Adjusting biaxial strain in the (010) plane to reach a target strain normal to the plane in I2O5 (P2_1/c)

At which biaxial strain in the (010) plane does I2O5 (P2_1/c) have a strain normal to the plane of -1.770 %, to within 0.200 %? Calculations with PBEsol in the unnamed plane-wave code are used to answer this. For now, the runs are limited to the settings -3, -1.5, +1.5 and +3 %.

At -3 %, the first result is 2.119 %. Our value at this stage is too high, and a crystal that is stretched in a plane usually gets thinner across it. The next setting is therefore +1.5 %, with a result of -0.864 %. From the last two runs, a straight line puts the target at about +2.9 %. Closest to that is +3 %, with a result of -1.672 %. Here the result falls within the tolerance around the target -1.770 %, and the search ends.